For ZnTe (wurtzite), we look for the biaxial strain in the (0001) plane that gives a minimum direct gap of 1.759 eV (within 0.010 eV). Calculations with GLLB-SC in GPAW 26.7.0 will tell us. A note on structures. These were relaxed with PBE before the calculations here. The answer must come from the settings we can actually run. Those are 0, +0.8, +1.6 and +2.4 %, and only those.

We begin with a run at 0 %. It returns 1.788 eV.

We started at the extreme setting. The value was too high. So we can only move in one direction, and +0.8 % comes next. It gives 1.756 eV. That meets the tolerance. No further runs are needed.